At which share of Sc replaced by Al does the mean nearest-neighbour distance of Sc5InN6 (C2/m) reach 2.0499 Å, within 0.0050 Å? This is answered here by calculations with PET-OMAD-S in UPET 0.3.1. Calculations are available only at the following settings: 0, 20, 60, 80 and 100 %.

A first calculation at 0 % yields 2.2173 Å. The search began at one boundary of the settings, where the value proved too high. Moving to the only side left, it tries 20 % and finds 2.1799 Å. The last step went the right way but not far enough, so the next run goes further, to 60 %. It gives 2.0928 Å. Drawing a straight line through the last two points gives about 80 % for the target. The nearest setting we can use is 80 %. It gives 2.0596 Å. Since the last step helped but fell short, we move further, to 100 %, where the value is 2.0323 Å. The search ends without a match. Settings 80 % and 100 % sit next to each other and their results enclose 2.0499 Å, yet both fall outside the tolerance. The best available choice is 80 %, giving 2.0596 Å, and a straight line between the two results would reach the target near 87 %.

For reference, the runs described in this section are listed below in the order they were performed.

| share replaced (%) | mean nearest-neighbour distance (Å) |
|---|---|
| 0 | 2.2173 |
| 20 | 2.1799 |
| 60 | 2.0928 |
| 80 | 2.0596 |
| 100 | 2.0323 |